Effect of strain along [001] under uniaxial stress on the volume per atom of GaAlN2 (P4/mmm)

The search determines the strain along [001] under uniaxial stress at which the volume per atom of GaAlN2 (P4/mmm) reaches 8.544 Å³ to within 0.005 Å³, using LDA calculations in Quantum ESPRESSO. Results are available solely for -3, -2, -1 and 0 %.

Initially, at -1 %, the value is 8.578 Å³.

The value so far is too high. Since stretching a crystal usually gives it more volume, the next run uses -3 %, which gives 8.518 Å³.

By a straight line through the two latest runs, the target lies at about -2.1 %, so -2 % is next, giving 8.547 Å³.

This meets the target within the tolerance and concludes the search.